Using VASP at the PBE level, I search for the share of Sb replaced by As that brings the lattice parameter b of AlB4Sb5 (Imm2) to 19.42 Å, with a tolerance of 0.08 Å. Calculations were feasible at 0, 40, 60, 80 and 100 % and at no other setting.

My first run, at 100 %, gives 17.78 Å. I began at an extreme of the setting range and obtained a value below the target. That left settings on one side only, and I continued with 80 %, which yielded 18.04 Å. I continue in the same direction to 60 %, as the previous step was too short. It gives 18.40 Å. The last two runs, joined by a straight line, put the target at roughly 3 %. At 0 %, the nearest available setting, I find 19.45 Å. This is close enough to 19.42 Å to meet the tolerance, and I stopped there.

For completeness, I list every run in the sequence in which it was carried out.

| share replaced (%) | b (Å) |
|---|---|
| 100 | 17.78 |
| 80 | 18.04 |
| 60 | 18.40 |
| 0 | 19.45 |